Using UPET 0.3.1 with PET-OMat-S+D3(BJ), we search for the pressure at which the volume per atom of CF4 (C2/c) equals 12.419 Å³ to within 0.090 Å³. Only the following settings can be computed: 0, 0.5, 1 and 1.5 GPa.

We start with 0.5 GPa and obtain 12.932 Å³.

We know that pressure lowers the volume per atom. With the current value too high, this points to 1 GPa as the next setting, and the run there gives 12.383 Å³.

This value is close enough to the target, so the search is finished.

Between the runs, a value of exactly 12.419 Å³ would be expected at roughly 0.967 GPa.